### Which of the crystals that contain sodium has the Debye temperature we want

Here the search runs over 8 crystals that contain sodium: the aim is a Debye temperature of 452.5 K, within 10.0 K, and each candidate is calculated on its own with SevenNet-l3i5 in SevenNet 0.13.0. Earlier calculations already give the volume per atom of each candidate, as the table below shows.

```
candidate,structure,volume per atom (Å³)
NaLiTa2O6,R32,11.6
NaCuO2,C2/m,12.1
NaHf2BiO6,Fm-3m,13.9
NaTaP2,R-3m,19.2
NaTaAs2,R-3m,21.4
BaNa2CdSb2,Pmc2_1,32.0
NaEuCd2,P4/mmm,30.0
Na2TaNbO6,R-3,12.3
```

Among crystals that contain sodium, a larger volume per atom has usually gone together with a lower Debye temperature. That pattern steers the search. The search opens with NaTaAs2, and the result is 185.0 K. The last result is too low. Going to a smaller volume per atom means NaLiTa2O6, with 11.6 Å³, and its result is 493.4 K. Joining the last two results with a straight line gives a volume per atom of about 12.9 Å³ for the target, and among the remaining crystals Na2TaNbO6 (12.3 Å³) lies nearest. Its result is 449.8 K. With that result, the search has found its crystal, after three runs.